We want the biaxial strain in the (100) plane at which the maximum zone-centre phonon frequency without LO shift of SiGe (Pmma) reaches 501 cm⁻¹, within 1 cm⁻¹, and we find it with rSCAN calculations in VASP. We can only run calculations at -3, -2, -1 and 0 %, so those are the settings we have to work with.

Our first try is at 0 %, and it comes out at 486 cm⁻¹. Starting at an end of the range, we get a value that is too low. That leaves one direction to search in. -2 % comes next and gives 496 cm⁻¹. We take a linear estimate through the last two runs: about -3.0 %. The nearest available setting, -3 %, gives 501 cm⁻¹. We are within the tolerance now, so we can stop. In total it takes three runs.